A screen of crystals that contain vanadium for a chosen elastic constant C11

To find a crystal among 12 crystals that contain vanadium with an elastic constant C11 of 584.8 GPa to within 20.0 GPa, sequential PBEsol calculations were carried out in the unnamed code. The following table lists the candidates together with their formation energy, taken from earlier calculations.

| candidate | structure | formation energy (eV/atom) |
|---|---|---|
| TaV6 | I4/mmm | 0.02 |
| ZrVGe2 | P4/mmm | −0.26 |
| NbVSi | P3m1 | 0.02 |
| VRu3 | Cu3Au type | −0.07 |
| V7Co | I4/mmm | −0.10 |
| V2AlC | R3m | −0.57 |
| V2WCN2 | P3m1 | −0.89 |
| HfNbVN3 | I4mm | −1.37 |
| TaNb2VC4 | I-4m2 | −0.58 |
| VWSi4 | P4/mmm | −0.50 |
| VWGe | I4mm | −0.08 |
| Ti3VC4 | I4/mmm | −0.83 |

The selection relied on a trend observed earlier for crystals that contain vanadium: where the formation energy was higher, the elastic constant C11 was mostly lower. We began with VRu3, which gave 441.3 GPa. This result was too low, so a crystal with a lower formation energy was taken next: VWSi4, with −0.50 eV/atom, gave 346.9 GPa. The calculation for VWSi4 departed from the rule of thumb and moved the result away from the target, showing that more than the formation energy mattered. We continued the search. As the result was too low, V2WCN2 followed, with a lower formation energy of −0.89 eV/atom. It gave 677.5 GPa. A linear estimate from the last two results indicated a formation energy of about −0.78 eV/atom. The nearest remaining candidate, Ti3VC4 (−0.83 eV/atom), yielded 591.4 GPa. The search among crystals ended here, as this candidate matched the target within the tolerance.